At which strain along [111] under uniaxial stress does the volume per atom of Ba2BiSbO6 (Fm-3m) reach 16.35 Å³, within 0.01 Å³? Calculations with SevenNet-0 in SevenNet 0.13.0 answer this. Each candidate setting must come from this list: -2, -1, 0, +1 and +2 %.

The search opens at 0 % with a result of 16.30 Å³.

The value so far is too low. Since stretching a crystal usually gives it more volume, the next run moves to +1 %, which gives 16.36 Å³.

This one is within the tolerance, and the search finishes.

Interpolating between the runs, exactly 16.35 Å³ would fall at about +0.83 %.